The question is at which biaxial strain in the (111) plane the density of states near the Fermi level of TaCo3 (Cu3Au type) reaches 0.917 states/eV per atom, within 0.008 states/eV per atom. Calculations with PBEsol in GPAW answer it. Calculations are available only at -3, -1.5, 0, +1.5 and +3 %, so the answer must be chosen from these settings.

A first calculation at 0 % yields 0.968 states/eV per atom. With the value above the target and no slope available from one run, a second run is made at -3 %, giving 0.916 states/eV per atom. This agrees with the target of 0.917 states/eV per atom within the tolerance, so the search ends after two runs.